Here is how I found the share of Hf replaced by Zr at which Hf2Si3Ge (C2) has a lattice parameter c of 5.2003 Å, to within 0.0030 Å. All runs were done with PET-OMat-S in UPET. Runs are possible only at 0, 25, 50, 75 and 100 %, so that is the set of settings to choose from.

The first run, at 100 %, gave 5.2281 Å. Because the run at the end of the range already gave too high a value, the remaining candidates all lay on one side of it. Of those, 75 % was next, and it gave 5.2148 Å. Drawing a straight line through the last two results puts the target at roughly 48 %. The closest setting I could use was 50 %, and there the result was 5.2015 Å. Since this lies within the tolerance, the search was complete after three runs.